Target: a band gap of 0.71 eV, within 0.04 eV. Candidates: 14 sheets that contain platinum. Method: PBE in GPAW 26.7.0, one crystal per run. The mean nearest-neighbour distances of the candidates, known from earlier calculations, are as follows:

| candidate | mean nearest-neighbour distance (Å) |
|---|---|
| Zr3PtSeS7 | 2.49 |
| VPtSe2S2 | 2.44 |
| Zr2PtSnSe8 | 2.61 |
| Pt4Te5S3 | 2.53 |
| Zr2Pt2SeS7 | 2.45 |
| Pt2SnPbSe5S3 | 2.52 |
| Zr2Pt2Te3Se5 | 2.61 |
| Pt3Te2 | 2.66 |
| ZnPt3Se4 | 2.47 |
| Pt2SeS3 | 2.42 |
| ZrPt3SeS7 | 2.42 |
| PtWSe4 | 2.55 |
| ZrTiPtS6 | 2.45 |
| Pt3Ge5Se5S3 | 2.46 |

In earlier results for sheets that contain platinum, candidates with a larger mean nearest-neighbour distance mostly showed a smaller band gap. That trend guides the selection here.

We start with Pt4Te5S3. It gives 0.66 eV. Too low. We move to a crystal with a smaller mean nearest-neighbour distance, namely Pt2SnPbSe5S3 (2.52 Å), which gives 0.61 eV. With Pt2SnPbSe5S3, the value moved further from the target, which the rule of thumb did not predict. Mean nearest-neighbour distance alone is not enough, so we keep searching. Since the value is too low, the next choice is Zr3PtSeS7, whose mean nearest-neighbour distance of 2.49 Å is smaller. It yields 0.69 eV. That meets the requirement, and this crystal is the one the search was after. The search took three runs.